We seek, among 9 crystals of space group P-6m2 that contain palladium, a crystal whose shear modulus is 16 GPa to within 2 GPa. Each candidate is calculated in turn using MACE-MPA-0 in MACE.

Values of formation energy for the candidates, known from earlier calculations, are given in the table.

| candidate | formation energy (eV/atom) |
|---|---|
| Ni2Pd2SiGe | -0.409 |
| Ni3Pd | 0.090 |
| In2Ni3Pd | -0.107 |
| Al2Ga2Pd7 | -0.619 |
| Au3Pd3Sn2 | -0.266 |
| Ag3Pd3Sn2 | -0.245 |
| AuPd2Sn | -0.202 |
| Cu3Pd3Sn2 | -0.277 |
| Co2NiPd | 0.095 |

For crystals of space group P-6m2 that contain palladium, earlier results indicate that the shear modulus is mostly higher where the formation energy is higher. The choice of candidates follows this trend.

The first run concerns Ni3Pd and gives 77 GPa. The result exceeds the target. We therefore choose Cu3Pd3Sn2, whose formation energy is lower (-0.277 eV/atom), and obtain 39 GPa. This result is too high. A crystal with a lower formation energy is tried next. That is Ni2Pd2SiGe, with a formation energy of -0.409 eV/atom. It gives 44 GPa. Contrary to the expected trend, Ni2Pd2SiGe lies further from the target. The formation energy alone does not decide the outcome, and we proceed. We are too high, which points to a crystal with a lower formation energy. With -0.619 eV/atom, Al2Ga2Pd7 fits, and it gives 17 GPa. Since this agrees with the target 16 GPa, the crystal sought has been found.